Screening crystals of space group Amm2 for a target maximum zone-centre phonon frequency without LO shift

Using PBE in the unnamed plane-wave code, candidates from 10 crystals of space group Amm2 are calculated one after another until one has a maximum zone-centre phonon frequency without LO shift of 444.4 cm⁻¹, within 20.0 cm⁻¹.

Earlier calculations give the following mean nearest-neighbour distance for the candidates.

```json
[
  {"candidate": "Sr2HfTiO6", "mean nearest-neighbour distance (Å)": 2.08},
  {"candidate": "GePN3", "mean nearest-neighbour distance (Å)": 1.70},
  {"candidate": "Ga3InAs4", "mean nearest-neighbour distance (Å)": 2.51},
  {"candidate": "In4SbAs2P", "mean nearest-neighbour distance (Å)": 2.66},
  {"candidate": "Ga3InN4", "mean nearest-neighbour distance (Å)": 1.99},
  {"candidate": "BaSrZr2O6", "mean nearest-neighbour distance (Å)": 2.23},
  {"candidate": "CaHf2SnO6", "mean nearest-neighbour distance (Å)": 2.07},
  {"candidate": "Ga3InSb4", "mean nearest-neighbour distance (Å)": 2.71},
  {"candidate": "VFeB2", "mean nearest-neighbour distance (Å)": 1.99},
  {"candidate": "Ga3InP4", "mean nearest-neighbour distance (Å)": 2.41}
]
```

Guide for crystals of space group Amm2, from earlier results: a larger mean nearest-neighbour distance mostly comes with a lower maximum zone-centre phonon frequency without LO shift.

Calculated first, VFeB2 has a maximum zone-centre phonon frequency without LO shift of 797.8 cm⁻¹. Too high, so next is Ga3InP4, with its larger mean nearest-neighbour distance (2.41 Å). It comes out at 350.2 cm⁻¹. A straight line through the last two results puts the target at a mean nearest-neighbour distance of about 2.32 Å. Of those left, BaSrZr2O6 comes nearest (2.23 Å) and gives 723.8 cm⁻¹. No match found. The expected mean nearest-neighbour distance runs from 2.23 Å to 2.41 Å, based on the results so far and the search rule. No untried candidate lies in this interval. The nearest result was that of Ga3InP4, at 350.2 cm⁻¹.